## Screening crystals that contain magnesium for a specified minimum direct gap

Among 11 crystals that contain magnesium, we seek a minimum direct gap of 2.89 eV, allowing a deviation of 0.07 eV. Calculations with WC in FLEUR MaX-R8.1 proceed one candidate at a time. Before these calculations, we relax the crystal structures with r2SCAN.

Each candidate comes with a known mean atomic mass, listed here.

| candidate | structure | mean atomic mass (u) |
|---|---|---|
| MgAl2C2 | P-3m1 | 20.46 |
| MgZn2O3 | P6_3mc | 33.84 |
| Mg2SeS | P-4m2 | 39.91 |
| Mg2SeS | P3m1 | 39.91 |
| MgCdS2 | P-3m1 | 50.21 |
| MgHfN2 | R-3m | 57.70 |
| MgGeO3 | Cmcm | 28.99 |
| MgZn3O4 | Cm | 35.56 |
| MgO | rock salt | 20.15 |
| Mg2ZrSnO6 | Fm-3m | 35.45 |
| Mg6ZnCdO8 | P2/m | 28.23 |

The choice of the next candidate follows a trend seen in earlier results for crystals that contain magnesium: a higher mean atomic mass mostly comes with a smaller minimum direct gap.

1. A first calculation, for MgCdS2, returns 1.34 eV.
2. We are below the target and move to MgZn2O3, whose mean atomic mass of 33.84 u is lower. This gives 1.32 eV.
3. Against the rule of thumb, the result for MgZn2O3 moves away from the target. The mean atomic mass is thus only part of the picture, and we go on. We are below the target and move to MgO, whose mean atomic mass of 20.15 u is lower. This gives 4.78 eV.
4. A linear estimate from the last two results places the target near a mean atomic mass of 27.63 u. We take Mg6ZnCdO8, the closest of those left at 28.23 u, and obtain 2.75 eV.
5. This result is too low, so we turn to a crystal with a lower mean atomic mass: MgAl2C2, whose mean atomic mass is 20.46 u. It gives 2.93 eV.

The crystal therefore satisfies the condition, and the search stops here.